Using UPET 0.3.1 with PET-OMAD-S, we searched for the share of Mg replaced by Sr that brought the density of MgSe (rock salt) to 4.64 g/cm³, within a tolerance of 0.02 g/cm³. Only the settings 0, 25, 50, 75 and 100 % were available for the calculations.

The starting point was 50 %, with a result of 4.36 g/cm³.

The value so far was too low, so a second calculation was performed at 75 % to determine the direction. This gave 4.49 g/cm³.

Since the last change was in the correct direction but too small, we continued to 100 % and obtained 4.65 g/cm³.

With this value within the tolerance, the search ended.

Exactly 4.64 g/cm³ would be reached at about 98.4 %, as estimated by interpolation between the runs.